# Finding the pressure that gives In2SeS (P-6m2) the wanted lattice parameter c

So here's the problem: for In2SeS (P-6m2), what pressure gives a lattice parameter c of 16.1669 Å, to within 0.0200 Å? We'll work it out with PBE+D3(BJ) calculations in Quantum ESPRESSO. The set of possible runs is limited to 0, 0.5, 1 and 1.5 GPa.

Starting at 0 GPa, the result is 16.3289 Å. The value so far is too high. We know that pressure usually shortens the lattice parameters, so the next setting should lie on the side that corrects this. That points to 1 GPa, which gives 16.0353 Å. A straight line through the last two results hits the target at roughly 0.55 GPa. The nearest setting to that is 0.5 GPa, which gives 16.1631 Å. This is close enough to the target of 16.1669 Å, and we can stop.

Here are all the runs described above, in the order they were made.

| pressure (GPa) | c (Å) |
|---|---|
| 0 | 16.3289 |
| 1 | 16.0353 |
| 0.5 | 16.1631 |